At which biaxial strain in the (110) plane does the density of BaTi2PbO6 (P4/mmm) reach 7.12 g/cm³, within 0.01 g/cm³? We answer this with PBEsol calculations in VASP. Runs are possible only at -1, 0, +1 and +2 %.

First run: 0 %, giving 7.22 g/cm³.

The current result is too high. It is known that stretching a crystal usually lowers its density. This points to +1 %, which gives 7.12 g/cm³. At +1 %, the result of 7.12 g/cm³ lies within tolerance of the target. The search ends here.